## A target bulk modulus among crystals that contain zirconium

Which of 12 crystals that contain zirconium comes to a bulk modulus of 108.18 GPa, within 6.00 GPa, is found by calculating the candidates one after another with PET-MAD-S 1.6 in UPET. Previous calculations have established the formation energy of every candidate. These values are collected in the following table.

| candidate | formation energy (eV/atom) |
|---|---|
| Zr2HfMoF12 (R-3m) | -3.2897 |
| Zr2HfCN2 (Imm2) | -1.7290 |
| ZrTa3Nb2Sn2 (Pmm2) | -0.1626 |
| ZrPtSi2 (Pmn2_1) | -0.7579 |
| Zr2TiN3 (P2/m) | -1.9270 |
| ScZr2HfCu4Si8 (I4mm) | -0.5011 |
| Zr2As3S12N (Pm) | -0.4647 |
| Zr2AlSb3 (P-4m2) | -0.6446 |
| ZrHf5 (P-6m2) | -0.0025 |
| ZrTi2NbSi8 (Amm2) | -0.5463 |
| Sc2Zr2Al3 (P6/mmm) | -0.4337 |
| ZrHf2NbN4 (Cmmm) | -1.7419 |

For crystals that contain zirconium, earlier results suggest a useful rule: where the formation energy is higher, the bulk modulus is mostly lower. This helps decide which candidate to try.

For Zr2As3S12N, tried first, the bulk modulus is 21.39 GPa.

Since the value falls short, the search moves to ZrHf2NbN4, whose formation energy of -1.7419 eV/atom is lower. It gives 228.61 GPa.

A linear estimate from the two latest results suggests a formation energy of roughly -0.9996 eV/atom. Among those not yet tried, ZrPtSi2 is nearest, with -0.7579 eV/atom. Its result is 144.53 GPa.

This is too high, so the next candidate should have a higher formation energy: ZrTi2NbSi8, with -0.5463 eV/atom. It gives 131.91 GPa.

The result is above the target. Turning to a crystal with a higher formation energy, we pick ScZr2HfCu4Si8 (-0.5011 eV/atom) and get 120.29 GPa.

That is where the search ends without a match. Judging by the results so far and the rule that guided the search, the crystal we are after should have a formation energy between -0.5011 eV/atom and -0.4647 eV/atom, yet none of the candidates not yet tried falls in that range. The closest result, 120.29 GPa, came from ScZr2HfCu4Si8.